### Screening crystals that contain indium for a target longitudinal speed of sound

The question is which of 12 crystals that contain indium has a longitudinal speed of sound of 4.464 km/s, within 0.100 km/s. The longitudinal speed of sound is calculated one candidate at a time with MACE-MPA-0 in MACE 0.3.16. For every candidate, the mean atomic mass is known in advance. It is listed below.

```
candidate            mean atomic mass (u)
Nb3In (Pm-3n)                          98
Al3InCd2O8 (R-3m)                      39
YAlIn2N4 (I4/mmm)                      50
GaInSbAs (Pmm2)                        95
ZnAl2In2CdO8 (Imm2)                    42
GaInAsN (P3m1)                         68
InAg5 (P-62m)                         109
AlGa2In3Sb6 (P31m)                    103
Al3GaInN5 (R3m)                        34
Zn2InPN4 (I-4)                         42
AlInO3 (Cc)                            38
InBAsP (I2_12_12_1)                    58
```

Earlier results for crystals that contain indium show that those with a higher mean atomic mass mostly have a lower longitudinal speed of sound. This trend guides the choice of candidates.

The search begins with YAlIn2N4, which gives a longitudinal speed of sound of 6.704 km/s. The target is lower than this result. A candidate with a higher mean atomic mass is therefore chosen. GaInSbAs, at 95 u, gives 3.794 km/s. The value is below the target. The next candidate needs a lower mean atomic mass. GaInAsN has 68 u and gives 4.421 km/s. This crystal fulfils the target of 4.464 km/s. The search is complete.